Which of these 12 crystals that contain antimony has a longitudinal speed of sound of 3.202 km/s, to within 0.060 km/s? We work through them one at a time with PET-OMat-S in UPET 0.3.1. Earlier calculations give the mean nearest-neighbour distance for each candidate, as listed below.

\begin{tabular}{lrr}
\hline
candidate & structure & mean nearest-neighbour distance (Å) \\
\hline
Al3GaIn2Sb2As4 & Cm & 2.5477 \\
Ga4SbAs2P & Pm & 2.4707 \\
TaAl2SbO8 & Cm & 1.8765 \\
In3SbP2 & Imm2 & 2.6269 \\
GaAlSb2 & P-4m2 & 2.6947 \\
AlGa4InSb6 & Cm & 2.7026 \\
Al2GaInSb4 & P-42m & 2.7266 \\
Ba2AlSb & Amm2 & 3.2471 \\
GaIn2AuSb4 & R3m & 2.7416 \\
ThSbTe & P4/nmm & 3.2398 \\
AlGaInSb3 & Imm2 & 2.7329 \\
In5SbAs3P & R3m & 2.6702 \\
\hline
\end{tabular}

Earlier results tell us that for crystals that contain antimony, the longitudinal speed of sound is mostly lower when the mean nearest-neighbour distance is larger. That guides the choice here. The first candidate is ThSbTe. Its longitudinal speed of sound comes out as 3.612 km/s. The result is above the target. We move to a larger mean nearest-neighbour distance and pick Ba2AlSb (3.2471 Å), which gives 3.241 km/s. That is close enough to 3.202 km/s, and this crystal is the one we were after.